Screening crystals of three elements by transverse speed of sound

Question: which of 10 crystals of three elements has a transverse speed of sound of 2.28 km/s, within 0.07 km/s? The transverse speed of sound is calculated one candidate at a time with PBE in GPAW.

From earlier calculations, the volume per atom of each candidate is known:

```
candidate	structure	volume per atom (Å³)
In2AsP	P-4m2	27.866
BaAl2P2	P6_3/mmc	24.638
Ba2AlAs	Amm2	34.251
Si2GeSn	P-4m2	24.899
Zn2SO	P-4m2	15.869
Mg8Si3Sn	Pm-3m	22.557
CaSnTe2	P4/mmm	32.953
AlInO3	R3c	10.573
CaMgSi	half-Heusler	25.592
Li6MnCl8	Fm-3m	18.502
```

Earlier results for crystals of three elements show that those with a larger volume per atom mostly have a lower transverse speed of sound. This guides the choice of the next candidate.

Run 1, AlInO3: 3.99 km/s. The result is too high. Moving to a larger volume per atom, CaMgSi at 25.592 Å³ gives 3.84 km/s. Too high, so a crystal with a larger volume per atom is next: CaSnTe2 (volume per atom 32.953 Å³). It gives 2.07 km/s. To bring the value up, In2AsP is chosen for its smaller volume per atom (27.866 Å³). Result: 2.36 km/s. Outcome of the search: no match. By the guiding rule and the data, the wanted volume per atom lies between 27.866 Å³ and 32.953 Å³, and no untried candidate has a value between these two. Runs made: four runs. Closest value: 2.36 km/s, for In2AsP.